Task: find the pressure that brings the maximum zone-centre phonon frequency without LO shift of Ge (diamond) to 292.9 cm⁻¹ (tolerance 1.0 cm⁻¹). Method: PBEsol, program: VASP. Runs can be carried out at 0, 1.5, 3, 4.5 and 6 GPa and at no other setting.

The search begins at 6 GPa, where the value is 311.9 cm⁻¹. The first run, made at the end of the available range, gave too high a value. This leaves the settings on one side only. Of these, 3 GPa is next, and it yields 300.0 cm⁻¹. Fitting a straight line to the last two runs gives roughly 1.2 GPa. The closest setting is 1.5 GPa, where the value is 293.4 cm⁻¹. The deviation from the target 292.9 cm⁻¹ is within the tolerance. The search ends here.